The question is which strain along [001] under uniaxial stress brings the volume per atom of V4CN3 (Pm-3m) to 8.65 Å³ within 0.01 Å³. It is answered by runs with r2SCAN in VASP 6.6.1. Results can be obtained at -3.6, -2.4, -1.2 and 0 % only.

The search begins at 0 %, which gives 8.71 Å³.

So far the value is too high. It is known that stretching a crystal usually gives it more volume. This points to −1.2 % as the next setting. The result is 8.64 Å³.

The result is close enough to the target. No further runs are needed.

For exactly 8.65 Å³, interpolation between the runs gives about −1.03 %.